**Setting the strain normal to the plane of LaAl3C3 (P6_3/mmc) by biaxial strain in the (0001) plane**

The target is a strain normal to the plane of 0.76 % for LaAl3C3 (P6_3/mmc), within 0.10 %. I varied the biaxial strain in the (0001) plane and calculated each setting with PBEsol in VASP. Any run would have to use one of -2.4, -1.2, +1.2 and +2.4 %.

Starting at +1.2 %, I got -0.53 %. Right now the value is too low. Since a crystal that is stretched in a plane usually gets thinner across it, I moved to -2.4 %. The value there is 1.08 %. From the last two runs, a linear estimate gives about -1.7 %. The closest available choice is -1.2 %. The result there is 0.53 %. Between the neighbouring settings -2.4 % and -1.2 %, the result passes through 0.76 %. Neither of them lands within the tolerance, though. -1.2 % comes closest, with 0.53 %. If the result changed linearly between them, the target would sit at roughly -1.7 %.